We want to find the share of Si replaced by Ge at which Si3Sn (R3m) has a lattice parameter c of 7.0833 Å, give or take 0.0100 Å. To get there we run PBE calculations in the unnamed code. The list of possible settings is short: 0, 33.3, 66.7, 83.3 and 100 %. Nothing outside that list can be run.

A first run at 100 % gives 7.3556 Å. Starting at the edge of the available settings gave a value above what we want. Nothing lies past that edge, so the search can only continue inward, with 83.3 %. That run gives 7.3059 Å. From the last two runs, a linear estimate says about 9 %. We go to 0 %, as close as we can get, and the result is 7.0863 Å. This one is on target: 0 % gives 7.0863 Å. In all, we needed three runs.